Out of 11 crystals of two elements, I want one whose density comes to 6.21 g/cm³ within 0.20 g/cm³. The calculations use LDA in CP2K, and I do them for one candidate at a time. I start from the mean atomic mass, which is available for all candidates:

| candidate | structure | mean atomic mass (u) |
|---|---|---|
| GaP | WC type | 50 |
| YGa2 | P6/mmm | 76 |
| Cu3Sn | I4/mmm | 77 |
| As3P | R-3m | 64 |
| MgCl2 | CdI2 type | 32 |
| NiTe2 | CdI2 type | 105 |
| SnO2 | P2_13 | 50 |
| Ga4Ag | P-6m2 | 77 |
| Si3N4 | I-43d | 20 |
| SiS2 | P4_2/nmc | 31 |
| GaSe | rock salt | 74 |

Earlier results for crystals of two elements show that those with a higher mean atomic mass mostly have a higher density. I used this to guide the choice. Starting with YGa2, I obtain a density of 6.47 g/cm³. Since the result is above the target, I picked a crystal with a lower mean atomic mass: GaSe, at 74 u. It gives 6.30 g/cm³. I stopped after two runs, since GaSe gives 6.30 g/cm³ and so meets the target.